Here is the search for a Debye temperature of 337.62 K, within 10.00 K, among 8 crystals of space group P-3m1. The Debye temperature was calculated for one candidate at a time, with CHGNet 0.3.0 in the chgnet package. For each candidate, the mean nearest-neighbour distance is known from earlier work, and I've listed it below.

| candidate | mean nearest-neighbour distance (Å) |
|---|---|
| K2SnF6 | 2.182 |
| La2O3 | 2.440 |
| Rb2SnF6 | 2.225 |
| MgBe2N2 | 1.856 |
| BaCd2As2 | 2.908 |
| Cs2SnF6 | 2.278 |
| CsK2ScV2O8 | 2.014 |
| Pb3Te2Se | 3.192 |

I chose candidates with one trend in mind: in earlier results for crystals of space group P-3m1, those with a larger mean nearest-neighbour distance tend to have a lower Debye temperature. The search began with Pb3Te2Se, giving 65.55 K. Too low, so I moved to a crystal with a smaller mean nearest-neighbour distance, namely BaCd2As2 (2.908 Å), which gave 92.67 K. With the result too low, I turned to La2O3, which has a smaller mean nearest-neighbour distance (2.440 Å), and obtained 216.51 K. Going by a straight line through the last two results, the target should lie at a mean nearest-neighbour distance near 1.982 Å. I chose CsK2ScV2O8 (2.014 Å), the closest of those not yet tried, and got 334.29 K. This crystal fits the target, so no further candidates needed checking.